At which biaxial strain in the (001) plane does the volume per atom of RbKAu2O4 (Amm2) reach 20.319 Å³, within 0.040 Å³? We answered this with calculations using PBEsol in GPAW. Calculations are available only at -3, -2, -1 and 0 %, so the answer is limited to these settings.

We started at 0 %, which gives 20.583 Å³.

So far the result is too high. Because stretching a crystal usually gives it more volume, the search continued with −2 % and obtained 20.084 Å³.

The last two runs, joined by a straight line, suggest roughly −1.1 %, and the nearest setting we could use, −1 %, yields 20.332 Å³.

This lies within the tolerance around the target of 20.319 Å³, so the search ends after three runs.